Finding, among crystals of the CsCl type that contain copper, a crystal that meets a required density

The task is to find one of 13 crystals of the CsCl type that contain copper whose density is 12.1 g/cm³, within 0.4 g/cm³. The density is obtained from calculations with PET-OMAD-S in UPET 0.3.1, made for a single candidate at a time. For guidance we have the mean atomic mass of each candidate, which is known in advance and given in the following table.

<table>
<tr><th>candidate</th><th>mean atomic mass (u)</th></tr>
<tr><td>TaCu</td><td>122.2</td></tr>
<tr><td>InCu</td><td>89.2</td></tr>
<tr><td>CuPd</td><td>85.0</td></tr>
<tr><td>CuIr</td><td>127.9</td></tr>
<tr><td>AlCu</td><td>45.3</td></tr>
<tr><td>CuAu</td><td>130.3</td></tr>
<tr><td>NbCu</td><td>78.2</td></tr>
<tr><td>ScCu</td><td>54.3</td></tr>
<tr><td>CuRu</td><td>82.3</td></tr>
<tr><td>HfCu</td><td>121.0</td></tr>
<tr><td>BeCu</td><td>36.3</td></tr>
<tr><td>TiCu</td><td>55.7</td></tr>
<tr><td>GaCu</td><td>66.6</td></tr>
</table>

Among crystals of the CsCl type that contain copper, a higher mean atomic mass has mostly gone together with a higher density in earlier results. The search makes use of this tendency.

For the first candidate, TiCu, the density is found to be 6.6 g/cm³.

As the last result is too low, we move to InCu, whose mean atomic mass is higher at 89.2 u, and obtain 8.9 g/cm³.

To raise the result, a crystal with a higher mean atomic mass is chosen, namely TaCu at 122.2 u, and it yields 13.9 g/cm³.

The last two results, read as a straight line, place the target at a mean atomic mass of about 110.3 u. This points to HfCu, the nearest of the remaining candidates at 121.0 u, which gives 12.3 g/cm³.

This time the target is met: HfCu gives 12.3 g/cm³, found after four runs.